For Cd4SeS3 (Cm), the lattice parameter a depends on the pressure. The search seeks a lattice parameter a of 15.6170 Å, within 0.0200 Å. The calculations use GPAW 26.7.0 with PBE. Runs can be made at 0, 2, 4 and 6 GPa only.

The first run is made at 6 GPa. The result is 15.1497 Å.

The result so far was too low. Since pressure usually shortens the lattice parameters, the next run used 2 GPa. It gave 15.4433 Å.

A straight line through the last two runs reaches the target at about -0.4 GPa. The nearest available setting is 0 GPa. It gives 15.6253 Å.

This is close enough to the target. The search took three runs in all.